Tuning of WMoTe2Se2 (P-6m2) toward a target mean nearest-neighbour distance by means of the biaxial strain in the (0001) plane

For WMoTe2Se2 (P-6m2), the biaxial strain in the (0001) plane is sought at which a mean nearest-neighbour distance of 2.6275 Å is obtained, with a tolerance of 0.0008 Å. All runs were carried out with r2SCAN+D3(BJ) in VASP. Runs can be carried out at -0.75, 0, +0.75 and +1.5 % and at no other settings.

The initial run is performed at −0.75 % and gives 2.6231 Å. The last value was found to be too low. This points to the side of +0.75 %, because stretching a crystal usually moves its atoms apart, and a value of 2.6330 Å was obtained with that setting.

Assuming a linear dependence between the last two points, the target would be reached at about −0.08 %. At 0 %, the nearest setting available, 2.6280 Å is obtained. The result therefore agrees with the target of 2.6275 Å within the tolerance, so no further runs were made. In total, three runs were required.